It is to be determined which of 8 crystals with the rock-salt structure reaches a minimum direct gap of 2.961 eV, with a tolerance of 0.200 eV. The calculations are run one candidate at a time in VASP 6.6.1, with N12.

The mean atomic mass is already known for each candidate and is listed below.

```
candidate	mean atomic mass (u)
BaO	76.66
SrO	51.81
GaN	41.87
BeO	12.51
PbTe	167.40
PbSe	143.09
CaO	28.04
AlN	20.49
```

Among crystals with the rock-salt structure, a higher mean atomic mass has mostly been found together with a smaller minimum direct gap in earlier results. The choice of the next candidate was guided by this.

A first calculation for PbTe yields 0.767 eV. The value lies below the target, and a candidate with a lower mean atomic mass is taken: PbSe (143.09 u), which gives 0.392 eV. The result for PbSe moved away from the target, against the rule of thumb, so the mean atomic mass is not all that counts. The search is continued. Since the value is too low, a lower mean atomic mass is looked for. BaO (76.66 u) is chosen and gives 2.154 eV. Following a straight line through the last two results, a mean atomic mass of about 46.23 u should fit. GaN, with 41.87 u, is the nearest remaining and gives 2.879 eV. Since the result lies within the tolerance of the target, the search among the crystals is ended here, after four runs.